Using PBEsol in Quantum ESPRESSO, we calculate the band gap of 12 films that contain zinc one at a time until one reaches 1.6 eV, within 0.1 eV.

For each candidate, the table below lists the mean nearest-neighbour distance obtained in earlier calculations.

| candidate | crystal structure | film | mean nearest-neighbour distance (Å) |
|---|---|---|---|
| ZnCdHgSe3(11-20) | P3m1 | 10.5 Å | 2.51 |
| Zn2PdPt(110) | Pmmm | 4.4 Å | 2.60 |
| Zn2Cd2Te3Se(11-20) | – | 9 Å, Se at the surface | 2.56 |
| Mn2ZnNi(110) | P4/mmm | 8.2 Å | 2.46 |
| ZnBeO2(110) | I-42d | 7.5 Å | 1.68 |
| ZnSn2O3(100) | C2/m | 8.9 Å | 2.04 |
| ZnRu2Ge(110) | P4/mmm | 4.2 Å | 2.57 |
| ZnGeN2(010) | P2_1/c | 15.9 Å | 1.87 |
| ZnCd2SeS2(010) | Imm2 | 6.1 Å | 2.39 |
| Zn3CdO4(010) | Cm | 5.0 Å | 1.93 |
| Zr4ZnPt(100) | C2/m | 16.3 Å | 2.83 |
| ZnCdO2(11-20) | R3m | 8.4 Å | 1.97 |

Earlier results for films that contain zinc show that those with a larger mean nearest-neighbour distance mostly have a smaller band gap. This trend guides the choice among the candidates.

1. We begin with ZnCdO2(11-20), for which the calculation gives 0.8 eV.
2. Since the value is too low, we move to a crystal with a smaller mean nearest-neighbour distance, namely ZnBeO2(110) at 1.68 Å. Its result is 2.7 eV.
3. The last two results, joined by a straight line, point to a mean nearest-neighbour distance of about 1.85 Å. We take ZnGeN2(010), whose mean nearest-neighbour distance of 1.87 Å is closest, and obtain 1.5 eV.

That crystal meets the target within the tolerance, so the search concludes here, having taken three runs.